The question addressed here is which thickness of a hydrogen-capped film with (111) faces brings the band gap of C (diamond) to 2.78 eV, to within 0.02 eV, and it is answered by a series of rev-vdW-DF2 calculations with VASP 6.6.1. Within the present set of calculations, the setting can take only the values 4.1, 8.2, 12.3 and 16.4 Å, and values in between are not accessible.

We begin at 16.4 Å, where the calculation yields 2.41 eV. With the first run placed at the outermost setting and its result below the target, every remaining candidate lies on one side. The next step is 12.3 Å, and it gives 2.49 eV.

The last step went in the right direction but not far enough, so we continue further to 4.1 Å, which gives 2.78 eV. The target of 2.78 eV is thus met within the tolerance, which concludes the search.